## MgAg2GeTe4 (I-4): finding the biaxial strain in the (001) plane that gives the wanted volume per atom

The task: find the biaxial strain in the (001) plane at which MgAg2GeTe4 (I-4) has a volume per atom of 30.56 Å³, within 0.03 Å³. We use PBEsol in GPAW for each run. Pick from -2.4, -1.6, -0.8 and 0 %. Those are the only settings we can run.

First run: at 0 %, we get 30.90 Å³. With the value too high, we look to what we know: stretching a crystal usually gives it more volume. This points to -1.6 %, which gives 30.58 Å³. That is within the tolerance, so the search stops here.